This memo reports a search for the biaxial strain in the (001) plane at which HfTi3O8 (Pm) has a minimum direct gap of 3.78 eV, to within 0.02 eV. All runs use SCAN in VASP. Prior to the calculations, each structure was relaxed with PBEsol. Runs are available only at -2, -1, 0, +1 and +2 %.

The first run, at 0 %, gives 3.65 eV. Since the value is too low and the direction is not yet known, a second run was made at +1 %. It gives 3.55 eV. The next setting comes from a straight line through the last two runs, which hits the target at roughly -1.3 %. Nearest available is -1 %, with 3.72 eV. On a linear estimate the target lies at about -1.7 %. Running at the nearest available setting, -2 %, yields 3.77 eV. This lies within tolerance of the target of 3.78 eV, and the search ends after four runs.